At which biaxial strain in the (001) plane does the volume per atom of Li2TaNbO6 (C2) reach 12.452 Å³, within 0.040 Å³? We answer this with SevenNet-0 calculations in SevenNet 0.13.0. Runs can be performed at -1.5, -0.75, 0, +0.75 and +1.5 %, but not at any intermediate setting.

Our first run is at +0.75 % and gives 12.668 Å³. Because stretching a crystal usually gives it more volume, a value that is too high points toward -0.75 %. That run gives 12.278 Å³.

The last two runs suggest, on a straight line, a setting of about -0.08 %. We use 0 % and get 12.470 Å³. This is within the tolerance, so the search ends here after three runs.